I looked for a crystal among 11 crystals of four elements with a maximum zone-centre phonon frequency without LO shift of 407.6 cm⁻¹, within 20.0 cm⁻¹, calculating the maximum zone-centre phonon frequency without LO shift for one candidate at a time with PBE in Quantum ESPRESSO. From earlier calculations, I have the following values of bulk modulus for the candidates.

| candidate | structure | bulk modulus (GPa) |
|---|---|---|
| SrTi2PbO6 | P4mm | 75.29 |
| Al3SbAsP | P3m1 | 63.17 |
| Y2ScAlN4 | R-3m | 179.32 |
| Li2WGeO6 | R-3 | 160.37 |
| Al2GaAs2P | I-4m2 | 69.94 |
| CsTlIBr | P4/mmm | 11.13 |
| BaIn2SbP | P6_3mc | 37.27 |
| KPb2PCl2 | P-6m2 | 30.33 |
| YScAlN3 | P3m1 | 190.14 |
| RbMgScN2 | P-4m2 | 45.63 |
| Sr2CaMoO6 | Fm-3m | 115.53 |

In earlier results for crystals of four elements, the ones whose bulk modulus is higher mostly have a maximum zone-centre phonon frequency without LO shift that is higher. This trend, which I apply only within crystals of four elements, guided the choice.

Starting with YScAlN3, I obtain 649.0 cm⁻¹. To bring the result down, I turned to Sr2CaMoO6, which has a lower bulk modulus of 115.53 GPa. Its result is 815.6 cm⁻¹. Contrary to expectation, Sr2CaMoO6 ends up further from the target, a reminder that the bulk modulus is not all that counts. I continued from this point. To bring the result down, I turned to KPb2PCl2, which has a lower bulk modulus of 30.33 GPa. Its result is 225.6 cm⁻¹. The last two results, joined by a straight line, point to a bulk modulus of about 56.61 GPa. Among those left, Al3SbAsP is closest, at 63.17 GPa. It yields 407.2 cm⁻¹. With this result, the crystal meets the target value 407.6 cm⁻¹, and no further candidates were needed.